### Finding the biaxial strain in the (0001) plane that gives Ga2O3 (R-3c) the wanted band gap

Task: find the biaxial strain in the (0001) plane at which the band gap of Ga2O3 (R-3c) reaches 2.806 eV, within 0.030 eV. We answer this with PBEsol calculations in VASP. The available settings are -1.6, -0.8, 0, +0.8 and +1.6 %. No other values can be used.

First we calculate at +1.6 %. This gives 2.390 eV.

The result of the first run, at an end setting, is too low. This leaves settings on one side only. So 0 % is the next choice. It gives 2.669 eV.

From the last two runs, a straight line points to about -0.79 %. We use -0.8 %, the nearest available setting. The result is 2.787 eV.

We are close enough to 2.806 eV now, so we stop. In total we made three runs.